We want to find the biaxial strain in the (0001) plane at which the minimum direct gap of Zn2SiSnO6 (R3) reaches 3.74 eV, within 0.03 eV. To answer this, we run calculations with HSE06@PBE in GPAW. For the geometry, we rely on a prior relaxation with PBE. Only the settings 0, +1, +2 and +3 % are open to us for calculations.

The search starts at 0 %, where the result is 4.01 eV. I start at one end of the range, and the result is too high. This leaves settings on one side only. With +2 %, the value becomes 3.68 eV. With the target enclosed by the runs at 0 % and +2 %, we move to +1 % between them and find 3.85 eV. The target of 3.74 eV lies between the results for +1 % and +2 %, two neighbouring settings, but neither result falls within the tolerance. The closest is +2 %, with 3.68 eV. A straight line between the two results reaches the target at about +1.6 %.